Finding a target electron affinity among sheets that contain selenium

Among 9 sheets that contain selenium, we want one whose electron affinity is 4.536 eV, within 0.050 eV. The electron affinity comes from HSE06@PBE calculations in GPAW, one crystal at a time. Structure relaxation was a separate step. It used another method, r2SCAN+D3(BJ).

We already know the band gap of every candidate from earlier calculations:

```
candidate                     form  band gap (eV)
MoSe2                     2 layers            1.7
HfSeS                     5 layers            1.4
MoTeSe                    4 layers            1.0
Bi2TeSe2   turned 180°, Se over Se            1.5
HfSe2                 single layer            1.4
Mo2Se3S                   2 layers            1.6
Hf2Se3S               single layer            1.5
AgBiP2Se6                 4 layers            2.0
GeAsSe                single layer            2.7
```

Among sheets that contain selenium, the electron affinity is mostly smaller where the band gap is larger. This is known from earlier results. We choose candidates with it in mind.

We start with HfSeS. Its electron affinity comes out as 4.814 eV.

This is too high. So we pick a crystal with a larger band gap: Mo2Se3S, with 1.6 eV. It gives 3.486 eV.

The value is below the target. So the next crystal should have a smaller band gap. Bi2TeSe2 has 1.5 eV, and it gives 4.553 eV.

This value is close enough to 4.536 eV. We have found our crystal.